Task: among 10 films that contain cadmium, find one with a band gap of 2.042 eV ± 0.060 eV. Candidates are calculated one by one with PBEsol in VASP 6.6.1. For reference, the mean nearest-neighbour distance of each candidate, known from previous calculations, is tabulated here.

| candidate | crystal structure | film | mean nearest-neighbour distance (Å) |
|---|---|---|---|
| Zn2Cd2TeS3(11-20) | – | 8 Å, Te at the surface | 2.3724 |
| Cd4HgTe5(11-20) | R3m | 4.6 Å | 2.7428 |
| MgCdAg2(110) | Heusler | 9.3 Å | 2.8352 |
| MgCd3Se2S2(010) | Cm | 6.3 Å | 2.4779 |
| MgZnCdO3(100) | Imm2 | 5.0 Å | 1.9541 |
| V2CdO6(010) | C2/m | 7.2 Å | 1.7397 |
| Cd4HgSe4S(11-20) | R3m | 6.4 Å | 2.5612 |
| CdPb3Te4(100) | C2/m | 21.9 Å | 3.0466 |
| Cd2SeS(11-20) | P3m1 | 6.3 Å | 2.5082 |
| ZnCdSeS(11-20) | R3m | 8.1 Å | 2.3623 |

In earlier results for films that contain cadmium, the band gap is mostly smaller where the mean nearest-neighbour distance is larger. This was taken as a guide for the search among films that contain cadmium.

Cd2SeS(11-20) is calculated first: 1.885 eV. Too low. Next is MgCd3Se2S2(010), whose mean nearest-neighbour distance is smaller (2.4779 Å). Result: 1.901 eV. Below target, hence a candidate with a smaller mean nearest-neighbour distance: Zn2Cd2TeS3(11-20) (mean nearest-neighbour distance 2.3724 Å) gives 2.160 eV. Search closed without a match. From the results so far and the rule used to guide the search, the wanted crystal is expected to have a mean nearest-neighbour distance between 2.3724 Å and 2.4779 Å, but none of the untried candidates falls in that range. The closest result was obtained for Zn2Cd2TeS3(11-20), at 2.160 eV. Runs made: three runs.